Our question concerns KLiTa2O6 (R32): which pressure yields a band gap of 2.721 eV within 0.008 eV? We proceed by running PBEsol calculations in the unnamed plane-wave code. Since calculations could be done at 0, 2, 4 and 8 GPa only, the question must be answered among these values.

At 0 GPa, the starting point, the result is 2.565 eV.

Too low at the outermost setting: the remaining candidates all lie on one side. Moving to 2 GPa, we obtain 2.614 eV.

From a straight line through the two latest points, the target should lie at roughly 6.4 GPa. A run at 8 GPa, the nearest setting to this, yields 2.717 eV.

We have thus reached 2.721 eV within the tolerance, and the search finishes here.